Calculations with PBE+D4 in VASP 6.6.1 are run on 12 films that contain selenium in turn. The aim is an electron affinity of 3.722 eV. The tolerance is 0.060 eV. Before these calculations, the structures had been relaxed with PBEsol.

The following table lists the band gap of each candidate. These values come from earlier calculations.

| candidate | crystal structure | film | band gap (eV) |
|---|---|---|---|
| MgCdSeS(11-20) | R3m | 6.2 Å | 2.25 |
| ZnSe(110) | zinc blende | 8.0 Å | 1.97 |
| ZnHgSe2(10-10) | P6_3mc | 10.8 Å | 0.56 |
| Hg2TeSe(010) | Pmc2_1 | 7.7 Å | 0.44 |
| Cd2SeS(11-20) | R3m | 6.3 Å | 1.66 |
| Mg5Zn10Te9Se6(100) | – | 11 Å, Se at the surface | 1.61 |
| Bi2SeO2(101) | I4/mmm | 11.1 Å | 1.37 |
| Ga2Se3(0001) | P6_122 | 16.0 Å | 0.98 |
| BiSeCl(001) | Pnma | 7.5 Å | 1.84 |
| CdSe(110) | zinc blende | 12.9 Å | 1.20 |
| K3Ca3Se2C3O7F3(11-20) | – | 8 Å, Se at the surface | 2.80 |
| BiSb3Te5Se(010) | Cm | 8.5 Å | 0.78 |

The choice of candidates is guided by earlier results for films that contain selenium. In these, the electron affinity is mostly smaller when the band gap is larger.

Candidate one is Cd2SeS(11-20). It yields 4.044 eV.

The value is too high. ZnSe(110) is calculated next, because its band gap of 1.97 eV is larger. The result is 3.696 eV.

The sought crystal has been found. No further candidates are checked.